We search 13 crystals that contain arsenic for a band gap of 4.159 eV, within 0.100 eV, with one HSE06 calculation in VASP per candidate. Prior to these calculations, the structures were relaxed with PBEsol.

Each candidate's mean atomic mass, already known, is listed in the table.

<table>
<tr><th>candidate</th><th>structure</th><th>mean atomic mass (u)</th></tr>
<tr><td>CaAuAs</td><td>half-Heusler</td><td>103.99</td></tr>
<tr><td>Al2Ga2Sb3As</td><td>Cm</td><td>79.20</td></tr>
<tr><td>Al3InAs4</td><td>Cm</td><td>61.93</td></tr>
<tr><td>LaFeAs2O6</td><td>R3m</td><td>44.06</td></tr>
<tr><td>Ca4As2S</td><td>P3m1</td><td>48.89</td></tr>
<tr><td>In8AsP7</td><td>Fmm2</td><td>75.64</td></tr>
<tr><td>BaLa3As3S</td><td>P-6m2</td><td>101.36</td></tr>
<tr><td>SiPbAs2</td><td>P3m1</td><td>96.28</td></tr>
<tr><td>MgAs2O6</td><td>C2/m</td><td>30.02</td></tr>
<tr><td>Al2GaInAs3P</td><td>Amm2</td><td>61.78</td></tr>
<tr><td>AlGa2InAs4</td><td>Pm</td><td>72.62</td></tr>
<tr><td>HgBiAs</td><td>R3m</td><td>161.50</td></tr>
<tr><td>In3SbAs2</td><td>P3m1</td><td>102.68</td></tr>
</table>

Earlier results for crystals that contain arsenic show that those with a higher mean atomic mass mostly have a smaller band gap, which guides the choice.

AlGa2InAs4 comes first and gives 1.071 eV.

Since the result is too low, we turn to a lower mean atomic mass and take LaFeAs2O6 (44.06 u). It gives 3.346 eV.

A straight line through the last two points gives a mean atomic mass of about 33.85 u. We take MgAs2O6, whose mean atomic mass of 30.02 u is nearest among those left, and obtain 4.098 eV.

It is thus the crystal sought, identified after three runs.